This problem asks for the thickness of a film with (11-20) faces that brings the ionisation energy of GaInP2 (R3m) to 5.435 eV, within 0.020 eV. Each run is an LDA calculation in GPAW 26.7.0. The geometries used here come from a relaxation carried out beforehand with r2SCAN. Calculations can be carried out only at the following settings: 4, 6, 8 and 10 Å.

The first run, at 4 Å, gives 5.737 eV. The first run, at the extreme setting, gave a value that was too high, which leaves only one direction open. The run at 8 Å comes next and yields 5.506 eV.

The last step went in the right direction but not far enough, so the next run is made further on, at 10 Å. It gives 5.433 eV. The result at 10 Å, 5.433 eV, lies within the tolerance. The search therefore ends after three runs.